## Screening crystals that contain nickel for a target Debye temperature

The question was which of 11 crystals that contain nickel had a Debye temperature of 237 K, within 6 K. The Debye temperature was calculated for one candidate at a time with EAM in LAMMPS.

The following table gives the known mean atomic mass of each candidate.

```
candidate,mean atomic mass (u)
FeNi5Pt2 (P4/mmm),92.43
FeNi2Pt3 (P2/m),126.41
Zr3Al3NiCu2 (P-62m),60.04
Co2NiCu4Pt (P4mm),78.23
FeCoNi (Amm2),57.82
FeNi2Au (R-3m),92.55
Ta8Ni3Pt (P422),151.56
Co2Ni3Pd (P3m1),66.73
CoNi2Pt2 (Imm2),113.30
Fe4Co3Ni (Im-3m),57.36
NiCu2Au (P2/m),95.69
```

Earlier results for crystals that contain nickel showed that those with a higher mean atomic mass mostly had a lower Debye temperature, and this guided the choice of candidates.

For the first candidate, Co2Ni3Pd, the result was 383 K. To bring the value down, FeNi2Pt3 was calculated next, its mean atomic mass being 126.41 u and thus higher. The result was 262 K. The result was too high, so a crystal with a higher mean atomic mass was taken next: Ta8Ni3Pt, whose mean atomic mass is 151.56 u. It gave 241 K. With this result the crystal sought was found, and no further candidates were calculated.